The goal is a bulk modulus of 82.88 GPa, within 3.00 GPa, found among 8 crystals that contain zinc. The bulk modulus of each candidate is calculated in turn with SevenNet-l3i5 in SevenNet. From earlier calculations, we already know the formation energy of every candidate. The table lists them.

| candidate | structure | formation energy (eV/atom) |
|---|---|---|
| ZnCdHgTe3 | Imm2 | -0.3663 |
| Mg2Zn3O5 | R3m | -1.9019 |
| Zn3TeSeS | P3m1 | -0.6185 |
| ZnSnAs2 | P-4m2 | -0.1913 |
| MgZnO2 | Cm | -2.0366 |
| CaZn2SnO4 | C2/m | -1.5272 |
| Zn3CdS3O | Amm2 | -0.7576 |
| TiZn3 | Cu3Au type | -0.2249 |

In earlier results for crystals that contain zinc, the bulk modulus was mostly lower where the formation energy was higher. This helps decide which candidate to try. We start with ZnCdHgTe3 and get 36.96 GPa. That is too low, so next is a crystal with a lower formation energy. This is CaZn2SnO4, at -1.5272 eV/atom, and it gives 82.36 GPa. This crystal meets the target, and we stop.